## Screening crystals of space group Cmmm that contain iridium for a target density of states near the Fermi level

The task was to identify which of 8 crystals of space group Cmmm that contain iridium has a density of states near the Fermi level of 1.003 states/eV per atom within 0.030 states/eV per atom. The density of states near the Fermi level was computed successively for individual candidates with PBEsol in Quantum ESPRESSO 7.5.

The mean atomic mass of each candidate is already known and is listed below.

```
candidate   mean atomic mass (u)
Al4CuPt2Ir                 94.23
Al4NiPt2Ir                 93.63
Al4CoIr                    59.85
AgIr                      150.05
CuIr                      127.88
AgIr3                     171.13
Cu3Ir                      95.71
PtIr7                     192.58
```

The choice of candidates was guided by earlier results for crystals of space group Cmmm that contain iridium, in which a higher mean atomic mass mostly goes with a higher density of states near the Fermi level. We began with Al4CuPt2Ir, for which the density of states near the Fermi level is 0.354 states/eV per atom. Since the result is too low, AgIr3, whose mean atomic mass is higher at 171.13 u, was calculated next, giving 1.547 states/eV per atom. A straight line through the two most recent results meets the target at a mean atomic mass near 136.06 u. The nearest remaining candidate, CuIr with 127.88 u, gives 0.991 states/eV per atom. With the tolerance met, this crystal is identified as the one sought.